### Finding the shear strain between [110] and [001] that gives Sr3CaSe4 (Pm-3m) a chosen band gap

The aim of this experiment is to find the shear strain between [110] and [001] at which Sr3CaSe4 (Pm-3m) has a band gap of 2.045 eV, with a tolerance of 0.004 eV. The runs use AM05 in Elk 10.4.9. The geometries come from a prior relaxation with PBEsol, a method other than the one used for the properties. We can perform runs at 0, +1.12, +2.25 and +3.38 %, but at no other settings.

A first calculation at 0 % returns 2.072 eV. The value obtained at the extreme setting used first is too high. This leaves only the settings on one side to be examined, beginning with +2.25 %, for which the calculation gives 2.020 eV. A straight line through the last two runs reaches the target at about +1.2 %. The nearest available setting is +1.12 %, which gives 2.047 eV. With this the target of 2.045 eV is met within the tolerance, and the search is complete.

To close the protocol, the runs are listed below in the same order in which they were made.

\begin{tabular}{lr}
\hline
strain (\%) & band gap (eV) \\
\hline
0 & 2.072 \\
2.25 & 2.020 \\
1.12 & 2.047 \\
\hline
\end{tabular}